### Elastic constant C11 across crystals of space group P-62m: a search for a target value

Among 10 crystals of space group P-62m, we look for an elastic constant C11 of 101.2 GPa within 5.0 GPa, computing each candidate with PET-MAD-S 1.6 in UPET 0.3.1. The table below lists the volume per atom of each candidate from earlier calculations.

\begin{tabular}{lr}
\hline
candidate & volume per atom (Å³) \\
\hline
TaAs & 20.1 \\
Zr3VRu3Si2 & 16.2 \\
Y3SiF5 & 17.5 \\
YMgAg & 23.3 \\
Rb5AgSe3 & 40.8 \\
Rb5AuSe3 & 41.4 \\
Sc6VTe2 & 22.6 \\
Ca3Ag3SbP2 & 21.6 \\
Ga2InAu3C3 & 16.1 \\
Rb5CuSe3 & 40.1 \\
\hline
\end{tabular}

Among crystals of space group P-62m, a larger volume per atom has mostly gone together with a lower elastic constant C11 in earlier results, and the search makes use of this.

1. The search opens with YMgAg. Its elastic constant C11 is 67.4 GPa.
2. Too low. Next comes TaAs, with a smaller volume per atom of 20.1 Å³. We obtain 142.2 GPa.
3. From a linear estimate through the last two points, the target lies at a volume per atom of about 21.9 Å³. Ca3Ag3SbP2, at 21.6 Å³, comes closest and returns 108.1 GPa.
4. This is too high, so we take a crystal with a larger volume per atom next: Sc6VTe2, whose volume per atom is 22.6 Å³. It gives 104.1 GPa.

The result lies within the tolerance. We take this crystal as the answer and end the search.